At which strain along [001] under uniaxial stress does the density of ZrHfCN (P2/m) reach 10.02 g/cm³, within 0.01 g/cm³? This is answered here by calculations with rev-vdW-DF2 in CP2K. Keep in mind that runs exist only for -1.5, -1, -0.5 and 0 %, so the answer must be one of these settings.

A first calculation at 0 % yields 9.99 g/cm³. The value so far is too low. Since stretching a crystal usually lowers its density, the next setting to try is -0.5 %, which gives 10.02 g/cm³. The value is within the tolerance, which completes the search after two runs.